**Screening films that contain oxygen by ionisation energy**

Task: among 16 films that contain oxygen, find one with an ionisation energy of 6.417 eV, within 0.100 eV. I compute one candidate at a time, using PBE in VASP.

Known mean nearest-neighbour distances of the candidates, from earlier calculations:

| candidate | crystal structure | film | mean nearest-neighbour distance (Å) |
|---|---|---|---|
| In2Si2O7(110) | C2/m | 15.7 Å | 1.74 |
| MgCd2O3(10-10) | P-3m1 | 5.6 Å | 2.08 |
| LiAlO2(11-20) | R-3m | 5.7 Å | 1.85 |
| ZnO(001) | rock salt | 8.7 Å | 2.15 |
| ScInO3(11-20) | R3c | 5.5 Å | 2.05 |
| TaNbO5(010) | P2_1/m | 7.7 Å | 1.87 |
| ZnP2O6(001) | C2/c | 4.7 Å | 1.57 |
| NbAlO4(001) | C2/m | 18.7 Å | 1.87 |
| MgPbO2(100) | P4/nmm | 9.6 Å | 2.10 |
| SiO2(001) | P4_2/mnm | 5.4 Å | 1.69 |
| ScAlO3(100) | C2/m | 10.6 Å | 1.90 |
| Ti2N2O(010) | Cmc2_1 | 9.1 Å | 1.83 |
| HfO2(100) | rutile | 12.1 Å | 2.03 |
| HfSnO4(100) | Cmmm | 6.8 Å | 2.02 |
| LaLuO3(010) | P2_1/m | 3.8 Å | 2.14 |
| LaTi2TaO8(100) | I-4m2 | 7.1 Å | 1.88 |

I rely on a trend seen in earlier results for films that contain oxygen: a larger mean nearest-neighbour distance usually means a lower ionisation energy. HfSnO4(100) comes first. It gives 7.676 eV. Too high. Moving to a larger mean nearest-neighbour distance, the next choice is ZnO(001) (2.15 Å), which yields 5.211 eV. A straight line through the last two results puts the target at a mean nearest-neighbour distance of about 2.09 Å. Of those left, MgCd2O3(10-10) comes nearest, at 2.08 Å. It gives 5.552 eV. That is below the target. Next is HfO2(100), with a smaller mean nearest-neighbour distance of 2.03 Å. Result: 7.697 eV. The last two results, joined by a straight line, point to a mean nearest-neighbour distance of about 2.06 Å. I pick ScInO3(11-20), at 2.05 Å, and get 6.480 eV. This crystal fits, which ends the search.